## Matching a wanted density of states near the Fermi level for CoPdO2 (R-3m) by adjusting the thickness of a film with (11-20) faces

Target: a density of states near the Fermi level of 0.511 states/eV per atom for CoPdO2 (R-3m), give or take 0.020 states/eV per atom. The setting to find is the thickness of a film with (11-20) faces. Calculations are done with LDA in Quantum ESPRESSO. The available settings are 4.2, 5.6, 7 and 8.4 Å. There are no runs at any other setting.

First run, at 7 Å: 0.553 states/eV per atom.

8.4 Å next, since the result is too high and a single run shows no direction. It gives 0.505 states/eV per atom.

That is close enough to 0.511 states/eV per atom, within the tolerance, so the search ends after two runs.